Target: a minimum direct gap of 0.309 eV, within 0.050 eV, among 9 crystals of space group Cm. Each candidate is calculated in turn with PBEsol+D3(BJ) in SIESTA. The candidates and their mean nearest-neighbour distance, taken from earlier calculations:

| candidate | mean nearest-neighbour distance (Å) |
|---|---|
| Al2SeS | 2.35 |
| ZnHgS2 | 2.39 |
| LuAlGa2O6 | 1.86 |
| AlGa6Sb2As5 | 2.47 |
| AlGaInP3 | 2.38 |
| In2SeS | 2.56 |
| AlGa3Sb4 | 2.64 |
| AlGaIn4As5P | 2.51 |
| Ga2SeS | 2.38 |

Earlier results for crystals of space group Cm show that those with a larger mean nearest-neighbour distance mostly have a smaller minimum direct gap. This was used to guide the choice. For ZnHgS2, taken first, the minimum direct gap is 0.711 eV. To bring the result down, AlGaIn4As5P is calculated next, with a larger mean nearest-neighbour distance of 2.51 Å. It gives 0.342 eV. The crystal sought has been found.